### Search over biaxial strain in the (001) plane for the target band gap of AlInCu2O4 (P2/m)

Target: a band gap of 2.413 eV for AlInCu2O4 (P2/m), tolerance 0.005 eV. Variable: biaxial strain in the (001) plane. Calculations: HSE06 in VASP 6.6.1. The geometries used here come from an earlier relaxation with PBE. The accessible settings are limited to -2.4, -1.6, -0.8 and 0 %.

The search starts at 0 %, which gives 2.346 eV. Result of the first run, made at an extreme setting: too low. This leaves settings on one side only. -0.8 % is run next and gives 2.379 eV. By a linear estimate, the target lies at about -1.62 %. Running at the nearest available setting, -1.6 %, gives 2.410 eV. This satisfies the tolerance, so no further runs are needed. Total: three runs.

Runs described above, in the order in which they were made:

```
strain (%),band gap (eV)
0,2.346
-0.8,2.379
-1.6,2.410
```